Here 13 crystals of space group P3m1 are searched for a longitudinal speed of sound of 2.8 km/s, within 0.1 km/s. PBEsol runs in VASP 6.6.1 take them one after another.

The mean nearest-neighbour distance of every candidate is known from earlier calculations and listed below.

```
candidate,mean nearest-neighbour distance (Å)
TaWN,2.133
AlCuAg,2.600
AlGa5As2N4,2.020
Hf2TiC2N,2.218
AlNiCu,2.458
MgZn5Se6,2.449
ZrWN,2.156
Al3Sb2As,2.564
AlIn3N4,2.050
Hg4Te3Se,2.761
ZnHg3Se2S2,2.511
Mg3CdSeS3,2.465
GaB2Sb3,2.351
```

Among crystals of space group P3m1, those with a larger mean nearest-neighbour distance mostly have a lower longitudinal speed of sound, according to earlier results. The choice follows that.

A first run on GaB2Sb3 returns a longitudinal speed of sound of 4.8 km/s.

Too high. A crystal with a larger mean nearest-neighbour distance comes next: Hg4Te3Se, at 2.761 Å. It gives 2.8 km/s.

Done in two runs: this crystal is the one that was looked for.